**Adjustment of biaxial strain in the (0001) plane to reach the required density of Sb2Te3 (R-3m)**

Target: a density of 6.684 g/cm³ for Sb2Te3 (R-3m), tolerance 0.006 g/cm³. Variable: biaxial strain in the (0001) plane. Calculations: PBE+D3(BJ) in VASP. Only the settings -1.5, -1, -0.5 and 0 % can be run.

At 0 %, the first result is 6.610 g/cm³. The current value is too low. Since stretching a crystal usually lowers its density, the next run uses -1 %. It gives 6.672 g/cm³. The result moved toward the target but did not reach it, so the search continues to -1.5 %, which gives 6.702 g/cm³. The results for the adjacent settings -1.5 % and -1 % enclose 6.684 g/cm³, yet each lies outside the tolerance. The closest result belongs to -1 % and amounts to 6.672 g/cm³. Joining the two results by a straight line gives an estimate of about -1.20 % for the target.